This section determines the strain along [100] under uniaxial stress for which the band gap of YAl2Ga4InN8 (Pm) is 1.43 eV within 0.01 eV. All runs use PBE in CP2K 2026.2. Structural relaxation had been carried out beforehand with PBEsol. Runs are available at -2.4, -1.2, 0, +1.2 and +2.4 % and at no intermediate or further settings.

The first calculation is done at 0 % and gives 1.51 eV. This is too high. Since one run does not show which direction to go, a second run is made at +1.2 %. It gives 1.47 eV.

A linear estimate from the last two results gives about +2.4 %. The closest setting that can be used is +2.4 %, and it gives 1.43 eV. This is sufficiently close to the target of 1.43 eV, so the search ends after three runs.